Search among crystals of space group R3m for a target mean nearest-neighbour distance

Among 11 crystals of space group R3m, a crystal with a mean nearest-neighbour distance of 2.357 Å (tolerance 0.040 Å) is sought. Each candidate is calculated separately with LDA in SIESTA.

Candidates and their known mean atomic mass:

| candidate | mean atomic mass (u) |
|---|---|
| Ga5SbAs2P2 | 68.22 |
| ScGe3BiTe6 | 112.49 |
| Zn3Cd2Se2S3 | 67.51 |
| MgZn2CdO4 | 41.43 |
| AlCuO2 | 30.63 |
| InBN2 | 38.41 |
| HgCdSe2 | 117.74 |
| InSbTe2S | 104.77 |
| Mg2SeS | 39.91 |
| Al2TeSe2 | 67.90 |
| ZnCdTe2 | 108.25 |

In earlier results for crystals of space group R3m, crystals with a higher mean atomic mass mostly also had a larger mean nearest-neighbour distance, and this is used to direct the search.

Run 1, Ga5SbAs2P2: 2.409 Å. Above target. Selecting a lower mean atomic mass: Zn3Cd2Se2S3, mean atomic mass 67.51 u, result 2.365 Å. Zn3Cd2Se2S3 meets the target with 2.365 Å. The search required two runs.